Identification of a crystal with a specified elastic constant C12 among crystals of space group F-43m that contain platinum

The objective was an elastic constant C12 of 183 GPa, within 3 GPa, from one of 9 crystals of space group F-43m that contain platinum. Candidates were calculated one after another in the unnamed code with PBEsol. Values of formation energy for all candidates, taken from previous calculations, were as follows.

| candidate | formation energy (eV/atom) |
|---|---|
| GaAgPtRu | 0.0090 |
| MnAlFePt | -0.4106 |
| Fe2PtSn | -0.0521 |
| TiCu4Pt | -0.2888 |
| ScInPdPt | -0.9161 |
| TaAgPtRu | -0.1470 |
| AlAgPtRu | -0.1465 |
| TiAlCuPt | -0.7224 |
| TiAgPtRu | -0.1999 |

The candidates were ordered using a trend found in earlier results for crystals of space group F-43m that contain platinum: those with a higher formation energy mostly had a higher elastic constant C12.

The search started with TaAgPtRu, which gave 247 GPa.

Too high. The next candidate, ScInPdPt, had a lower formation energy (-0.9161 eV/atom) and gave 141 GPa.

A straight-line estimate through the two latest results pointed to a formation energy near -0.6114 eV/atom. Among the candidates left, TiAlCuPt (-0.7224 eV/atom) was closest. Its result was 172 GPa.

The value was below the target. MnAlFePt followed, with a higher formation energy of -0.4106 eV/atom, and yielded 183 GPa.

This crystal fulfilled the target, 183 GPa, and the search ended after four runs.